Calculations with r2SCAN, run in GPAW 26.7.0, were set up to find the strain along [001] under uniaxial stress at which the minimum direct gap of GaB5As6 (Pmm2) reached 0.56 eV, give or take 0.01 eV. Only a fixed set of settings was available for the simulations: -3, -2, -1 and 0 %.

Starting at 0 %, the calculation returned 0.67 eV. An extreme setting opened the search and produced a value above the target. The next step therefore went the only way left, to -2 %, where the result was 0.57 eV. This matched 0.56 eV closely enough, and the search was complete.